For Si (diamond), which thickness of a hydrogen-capped film with (001) faces gives a band gap of 2.1 eV? Within 0.1 eV is close enough. Calculations with HSE06@PBE in GPAW 26.7.0 will tell. The calculations used structures already relaxed with a different method, PBEsol. Only a fixed set of settings is allowed: 4.1, 8.2, 12.2 and 16.3 Å.

Run one, at 4.1 Å, returns 3.0 eV.

Starting at an extreme setting gave a value that was too high. Only one direction is now open. The next run uses 12.2 Å and returns 1.7 eV.

Somewhere between 4.1 Å and 12.2 Å the target is reached. The next run, at 8.2 Å, gives 2.1 eV.

At 8.2 Å the result, 2.1 eV, is on target. We stop here, after three runs.